Among 9 crystals of three elements, which one has a maximum atomic spin moment of 4.0 μB, within 0.1 μB? To answer this, we calculate the maximum atomic spin moment with PBE+U in VASP, one candidate after another. Each candidate's volume per atom is available from earlier calculations. These values appear in the table that follows.

| candidate | structure | volume per atom (Å³) |
|---|---|---|
| Mn3P2O10 | P2_1/c | 11.8 |
| GdPt2Sn2 | P4/nmm | 22.5 |
| FeAuF4 | I4/mcm | 12.5 |
| Co3SiO5 | Pmn2_1 | 11.0 |
| Ca4Fe2O7 | Cmce | 13.0 |
| MnAu2F8 | P2_1/c | 16.4 |
| GdCu5Ag | R-3m | 15.6 |
| GdRh6Si4 | P-6m2 | 14.7 |
| GdPbBi | I4_1/amd | 30.2 |

Earlier results suggest a rule that holds for crystals of three elements. Where the volume per atom is larger, the maximum atomic spin moment is mostly larger as well. We follow this rule in choosing candidates.

The starting candidate is Ca4Fe2O7. The value obtained is 4.2 μB.

The value is too high. A smaller volume per atom is called for, so Mn3P2O10 comes next (11.8 Å³). The result is 4.0 μB.

The search is complete after two runs. This is the crystal sought.